Goal: find the strain along [010] under uniaxial stress at which the uniaxial stress of ZnSO4 (Pnma) reaches 0.7 GPa, within 0.1 GPa. Calculations with PET-OMAD-S+D3(BJ) in UPET are used to answer this. Runs can be done at -1.6, -0.8, +0.8 and +1.6 % only.

At -1.6 %, the first calculation returns -1.4 GPa. Result too low at this point. It is known that more stretching needs more tensile stress. Following that, +0.8 % was tried and gave 0.7 GPa. Close enough to 0.7 GPa. Done after two runs.